The search covers 9 crystals of space group Cm. The target is an effective hole mass of 0.61 mₑ with a tolerance of 0.02 mₑ, and each candidate is calculated singly with PBE+D3(BJ) in VASP.

For each candidate, earlier calculations provide the band gap. They are summarised below.

| candidate | band gap (eV) |
|---|---|
| In6TeSe2S3 | 0.4 |
| Ga4As3P | 0.7 |
| W4S3O5 | 1.1 |
| ZnBe2CdTe4 | 1.8 |
| Ga5In3Se8 | 0.5 |
| AlAgBr2Cl2 | 2.5 |
| Ga2In4Se5S | 0.5 |
| W3MoS2O6 | 0.8 |
| Bi4TeSeS4 | 0.4 |

The choice among candidates rests on a trend seen earlier for crystals of space group Cm. There, a larger effective hole mass mostly accompanies a larger band gap.

First, Ga2In4Se5S is examined. Its effective hole mass is 0.16 mₑ. The value falls short of the target, so the search moves to a larger band gap. The next candidate, W4S3O5, has 1.1 eV. It yields 0.60 mₑ. It meets the target of 0.61 mₑ within the tolerance. The search ends after two runs.